**Screening crystals of space group Cm for a wanted minimum optical phonon frequency**

The question is which of 12 crystals of space group Cm reaches a minimum optical phonon frequency of 33 cm⁻¹, to within 5 cm⁻¹. Each candidate is calculated in turn using PET-OMAD-S in UPET.

For each candidate, the mean nearest-neighbour distance was already available from earlier calculations:

| candidate | mean nearest-neighbour distance (Å) |
|---|---|
| TaNbP2 | 2.513 |
| TiSi3C4 | 1.776 |
| Si5SnC2 | 2.038 |
| ZrSi5Ge5C | 2.244 |
| Ti3Mo3C5 | 2.058 |
| AlGa2In3As6 | 2.501 |
| In2CdSnSb4 | 2.801 |
| ScAl2B5As8 | 2.173 |
| Sc4AlInSb6 | 2.765 |
| Ga4B3P7 | 2.095 |
| CdHg2Se3 | 2.643 |
| HfCu2HgSeS3 | 2.338 |

The choice was guided by earlier results for crystals of space group Cm, among which those with a larger mean nearest-neighbour distance mostly have a lower minimum optical phonon frequency.

Ti3Mo3C5 is calculated first, with a result of 167 cm⁻¹.

Because this is too high, we move to a larger mean nearest-neighbour distance and calculate In2CdSnSb4, whose mean nearest-neighbour distance is 2.801 Å. This gives 35 cm⁻¹.

This crystal is therefore the one the search was looking for.